Searching over pressure for a target linear thermal expansion coefficient at 300 K in Ti (P6/mmm)

For Ti (P6/mmm), we look for the pressure that gives a linear thermal expansion coefficient at 300 K of 8.45 ×10⁻⁶/K (within 0.10 ×10⁻⁶/K). Calculations with PBEsol in VASP 6.6.1 will tell us. The answer must come from the settings we can actually run. Those are 0, 3, 6 and 12 GPa, and only those.

First try: 12 GPa. This gives 5.55 ×10⁻⁶/K. The first run sat at the edge of the available settings. Its result was too low, so every remaining candidate lies on one side. We try 6 GPa and get 6.71 ×10⁻⁶/K. A linear estimate gives about -3.0 GPa. We pick 0 GPa, the closest available setting. The run gives 8.44 ×10⁻⁶/K. This is within the tolerance, and the search ends. In total we made three runs.

All runs are collected in the following table. They appear in the order in which they were done.

| pressure (GPa) | linear thermal expansion at 300 K (×10⁻⁶/K) |
|---|---|
| 12 | 5.55 |
| 6 | 6.71 |
| 0 | 8.44 |